At which biaxial strain in the (001) plane does the minimum direct gap of Al3InAs2P2 (Pm) reach 1.484 eV, within 0.008 eV? Calculations with MS2 in GPAW 26.7.0 can answer this. The structures themselves were not relaxed here. That was done before, with PBE. Runs were possible at a fixed set of settings only. These were 0, +0.8, +1.6 and +2.4 %.

The first run is at 0 %. It gives 1.414 eV. The search began at an extreme setting. The result came out too low. Only settings on one side can raise it, so +0.8 % is next. The new value is 1.482 eV. The target is reached, and the search ends after two runs.